Task: find the strain along [1-100] under uniaxial stress at which the density of GdCuSn (P6_3mc) reaches 8.402 g/cm³, within 0.006 g/cm³. Calculations with MACE-MPA-0 in MACE. Runs are available only at -1, 0, +1 and +2 %.

Start at 0 %. Result: 8.414 g/cm³.

Value so far is too high. Since stretching a crystal usually lowers its density, the next setting is +1 %, which gives 8.382 g/cm³.

Search ends without a match. The target, 8.402 g/cm³, falls between the results for the adjacent settings 0 % and +1 %, and both miss the tolerance. 0 % comes closest with 8.414 g/cm³. A straight line between them crosses the target near +0.4 %.